# Which pressure gives MgAg (CsCl type) the wanted change in volume per atom

I want to know at which pressure the change in volume per atom of MgAg (CsCl type) reaches −5.2 %, within 0.4 %. I answer this with PBEsol+D3(BJ) calculations in GPAW. The available runs cover 2, 4, 6 and 8 GPa and nothing in between.

The first run, at 8 GPa, gives −7.5 %.

My first run used a setting at one end of the available range, and the value came out too low. That left only the settings on one side. I ran 6 GPa next, and it gave −5.9 %.

The value moved toward the target but not enough, so I try 4 GPa, further along. It gives −4.1 %.

The search ends without a match. The target, −5.2 %, falls between the results for the neighbouring settings 4 GPa and 6 GPa, and neither of them is close enough. I list 6 GPa as the nearest, with −5.9 %. Interpolating linearly between the two, I would expect the target at about 5.2 GPa.